### Finding the biaxial strain in the (0001) plane that gives ZrHfTi2W8 (P3m1) a chosen in-plane stress

The question is this. At what biaxial strain in the (0001) plane does the in-plane stress of ZrHfTi2W8 (P3m1) reach 4.14 GPa, within 0.90 GPa? We answer it with PET-MAD-S 1.6 calculations in UPET. We can only run the calculations at -2.4, -1.2, +1.2 and +2.4 %.

The first run is at +2.4 %. It gives 7.96 GPa. So far the value is too high. Since more stretching needs more tensile stress, the search moves to −1.2 %. The result is −4.29 GPa.

A linear estimate from the last two points puts the target near +1.3 %. We run at +1.2 %, the closest setting on offer, and get 4.07 GPa. The target is met, so the search finishes.

The runs above are summarised in the table that follows, in the order in which they were made.

| strain (%) | in-plane stress (GPa) |
|---|---|
| 2.4 | 7.96 |
| −1.2 | −4.29 |
| 1.2 | 4.07 |